Here the goal is a maximum zone-centre phonon frequency without LO shift of 401.76 cm⁻¹, to within 10.00 cm⁻¹, among 8 crystals of space group Cm that contain phosphorus. I did the calculations one by one with PBEsol in Quantum ESPRESSO. I collected the bulk modulus of the candidates from earlier calculations in this table:

```
candidate  bulk modulus (GPa)
AlGa2P2N                  105
B4PN3                     284
AlGa2AsP2                  80
AlIn2AsP2                  69
AlGa2SbP2                  72
Al4As3P                    75
Al3SbAsP                   68
In3SbAsP                   54
```

Among crystals of space group Cm that contain phosphorus, a higher bulk modulus has mostly gone with a higher maximum zone-centre phonon frequency without LO shift in earlier results. I relied on that when picking candidates.

1. The first candidate is In3SbAsP, and its maximum zone-centre phonon frequency without LO shift comes out as 303.74 cm⁻¹.
2. The value is too low, so AlGa2AsP2 is tried next for its higher bulk modulus of 80 GPa. It gives 430.93 cm⁻¹.
3. The straight line through the last two points hits the target around a bulk modulus of 74 GPa. Al4As3P is closest among the rest, with 75 GPa, and gives 404.16 cm⁻¹.

So this is the crystal I was looking for.